The task was to identify, among 11 crystals of four elements, a crystal with a minimum direct gap of 3.77 eV ± 0.10 eV. I calculated candidates one by one using SCAN in VASP. Structural relaxation was done separately, with r2SCAN+D3(BJ), before these runs. Known mean atomic mass of the candidates:

| candidate | structure | mean atomic mass (u) |
|---|---|---|
| Zr2PtSnS8 | C2/m | 63 |
| NbCuSe2O7 | Cmcm | 39 |
| H6C6Br3N | P2_1/m | 21 |
| H15C14SO | P-1 | 7 |
| GeSnSe3S | Pm | 77 |
| H2C11OF4 | P-1 | 13 |
| GaB3PN3 | Pmm2 | 22 |
| GaTlTeSe | R3m | 120 |
| NbAgSe2O7 | Cmcm | 43 |
| ZnCdBr2Cl2 | Cm | 68 |
| Bi2Sb2Te5S | Cm | 133 |

Earlier results for crystals of four elements link the two properties: a higher mean atomic mass mostly means a smaller minimum direct gap. I pick the candidate accordingly. I started with Bi2Sb2Te5S and obtained 0.20 eV. To bring the value up, I picked H6C6Br3N, with a lower mean atomic mass (21 u), and got 3.75 eV. That matches the target of 3.77 eV within the tolerance, so this is the crystal I was after.